The aim is to find the share of W replaced by V at which the lattice parameter c of WS2 (R3m) reaches 18.30 Å, within 0.01 Å. Calculations with PET-MAD-S 1.6+D3(BJ) in UPET are used to answer this. Runs can be carried out at 0, 8.33, 14.29 and 25 %, and at no other settings.

Starting at 0 %, the calculation returns 18.39 Å. Because the opening run at the extreme end of the range already produced a value above the target, the search could move in one direction only. At 14.29 % the result was 18.31 Å. Since the target of 18.30 Å is met within the tolerance, the search stops here.